Goal: among 11 crystals of the WC type, find one with a density of 7.954 g/cm³ (tolerance 0.200 g/cm³). Each candidate is calculated separately in VASP at the PBEsol level. For each candidate the table gives the mean atomic mass, which is known beforehand.

```
candidate  mean atomic mass (u)
VN                           32
LaY                         114
WN                           99
MoB                          53
GaP                          50
ZnCo                         62
HfAl                        103
ZrN                          53
InAu                        156
MnCo                         57
GaAg                         89
```

Among crystals of the WC type, a higher mean atomic mass mostly goes with a higher density, according to earlier results. The choice follows this. Beginning with MnCo gives 9.448 g/cm³. Since the value is too high, a crystal with a lower mean atomic mass is chosen next. This is VN, with 32 u, and it gives 6.453 g/cm³. By a straight-line estimate the target lies at a mean atomic mass of about 45 u. Next is GaP (50 u), the closest left: 4.904 g/cm³. The rule of thumb fails for GaP: its result lies further off. The mean atomic mass is only a rough guide. To bring the value up, MoB is chosen (mean atomic mass 53 u, higher). Result: 7.944 g/cm³. This is the crystal that was looked for, so the search stops here.